Which of 10 crystals of space group C2 that contain oxygen has a mean nearest-neighbour distance of 2.46 Å, to within 0.02 Å? The mean nearest-neighbour distance is obtained candidate by candidate from r2SCAN calculations in the unnamed code.

The table below lists the candidates together with their known mean atomic mass.

\begin{tabular}{lr}
\hline
candidate & mean atomic mass (u) \\
\hline
Lu4S5O & 87.62 \\
Sn2CO6 & 38.38 \\
Sn3CO8 & 41.34 \\
Ge2SnO6 & 40.00 \\
LaScSi2O7 & 32.00 \\
Ge2CO6 & 28.14 \\
K2Ag2SiGeO6 & 40.89 \\
Si3SnO8 & 27.58 \\
Si2CO6 & 18.24 \\
Ge3SnO8 & 38.72 \\
\hline
\end{tabular}

Earlier calculations on crystals of space group C2 that contain oxygen indicate that mean atomic mass and mean nearest-neighbour distance mostly rise together: a higher mean atomic mass usually accompanies a larger mean nearest-neighbour distance. The candidates are chosen accordingly. The initial calculation, for Ge2CO6, yields 1.54 Å. This is too low, so a crystal with a higher mean atomic mass is taken next: Lu4S5O, whose mean atomic mass is 87.62 u. It gives 2.46 Å. This crystal thus meets the target of 2.46 Å within the tolerance and ends the search after two runs.